The question for BN (P-6m2) is at which number of layers its band gap reaches 4.192 eV, within 0.020 eV. I am answering it with LDA (VWN) calculations in FLEUR. The starting point was a set of structures relaxed earlier with rev-vdW-DF2. My runs are restricted to 1, 2, 3 and 5 layers.

At 1 layer I get 4.542 eV. Since the first value, taken at one end of the available settings, was too high, the remaining candidates all lie on a single side. Next comes 2 layers, and it gives 4.303 eV. The last step went the right way but not far enough, so I moved on to 5 layers, which gives 4.187 eV. This meets the target within the tolerance, so I concluded the search after three runs.

Below is the full list of my runs up to this point, given in the order I ran them.

| layers | band gap (eV) |
|---|---|
| 1 | 4.542 |
| 2 | 4.303 |
| 5 | 4.187 |